Among 11 crystals of space group R-3m, which one has a maximum zone-centre phonon frequency without LO shift of 884.88 cm⁻¹? The tolerance is 10.00 cm⁻¹. Candidates are calculated one after another with HSE06 in the unnamed plane-wave code. For each candidate, the mean nearest-neighbour distance is already available from earlier calculations. These values are collected in the following table.

| candidate | mean nearest-neighbour distance (Å) |
|---|---|
| Ti3N2 | 2.0792 |
| MnPdO2 | 1.9954 |
| CoNiS2 | 2.2033 |
| LaHfN2 | 2.3505 |
| ScVN2 | 2.1006 |
| Ti2GaC | 2.2785 |
| KInSe2 | 2.9156 |
| Ca2AuBrO2 | 2.2806 |
| V2AlC | 2.1827 |
| Ga4C3 | 2.0078 |
| Al4C3 | 1.9601 |

Among crystals of space group R-3m, a larger mean nearest-neighbour distance mostly goes with a lower maximum zone-centre phonon frequency without LO shift. The search uses this rule to choose the next candidate. We start with Ca2AuBrO2. The calculation gives 609.35 cm⁻¹. The value is below the target. The next candidate needs a smaller mean nearest-neighbour distance. Al4C3 has 1.9601 Å and gives 890.34 cm⁻¹. This is the crystal that was looked for. No further candidates need to be checked.